Biaxial strain in the (001) plane required for a given volume per atom of GaIn5N6 (Pmm2)

Calculations with MACE-MPA-0 in MACE 0.3.16 are used to find the biaxial strain in the (001) plane that gives GaIn5N6 (Pmm2) a volume per atom of 15.63 Å³, with a tolerance of 0.02 Å³. Runs are available at 0, +1.5, +3 and +4.5 % and at no intermediate or further settings.

The run at 0 % is the first and gives 15.35 Å³. Because stretching a crystal usually gives it more volume, a value that is too low indicates which side to search. The next setting was +3 %, and the result was 15.64 Å³. Since this is close enough to 15.63 Å³, the search is complete.